**Finding a target Young's modulus among crystals of space group R-3m that contain fluorine**

Goal: a Young's modulus of 71.82 GPa, within 1.00 GPa. Candidates: 10 crystals of space group R-3m that contain fluorine. Method: SevenNet-0 in SevenNet, one candidate per run. From earlier calculations, the formation energy of each candidate is known:

```
candidate	formation energy (eV/atom)
CdSnF4	-2.18
NaYF4	-3.62
BaPbBr2F2	-2.17
AgSbF4	-1.81
LuAgF4	-3.05
YAgF4	-3.02
BaPbI2F2	-1.97
Cs2ClF	-2.30
BaCaF4	-3.83
CsNaF2	-2.55
```

Earlier results for crystals of space group R-3m that contain fluorine show that a higher formation energy mostly goes with a lower Young's modulus. This guides the choice.

The search begins with BaPbBr2F2, which gives 20.32 GPa.

This is too low. So the next crystal should have a lower formation energy. We take NaYF4, with formation energy -3.62 eV/atom. It gives 71.89 GPa.

So the search ends with this crystal, close enough to 71.82 GPa.